The question is which of 11 crystals that contain tin has a band gap of 0.44 eV, within 0.08 eV. The band gap is calculated with PBEsol in CP2K, one candidate at a time.

For each candidate, the mean nearest-neighbour distance had already been calculated. These values are as follows.

| candidate | structure | mean nearest-neighbour distance (Å) |
|---|---|---|
| Sn3N4 | I-43d | 2.090 |
| Si2GeSnO8 | Imm2 | 1.814 |
| AuSn2AsO6 | Pmm2 | 1.988 |
| Ba4ZrTiSn2O12 | I4/mmm | 2.212 |
| Sn6Te3Se2S | C2/m | 3.033 |
| SnSiO4 | Pmn2_1 | 1.871 |
| HfSnTe4 | Imma | 2.905 |
| SiSn2Pb | R3m | 2.712 |
| ZrHf2SnO8 | Pmm2 | 2.051 |
| ZrHfGeSnO8 | Pm | 2.011 |
| TiNiSn | half-Heusler | 2.566 |

Among crystals that contain tin, a larger mean nearest-neighbour distance has in earlier results mostly gone with a smaller band gap, which served as a guide in choosing the next candidate. For SnSiO4, the first crystal calculated, the band gap is 1.83 eV. Too high a value calls for a larger mean nearest-neighbour distance, so TiNiSn, with 2.566 Å, follows and gives 0.49 eV. This crystal is therefore the one that was sought, and the search ended there.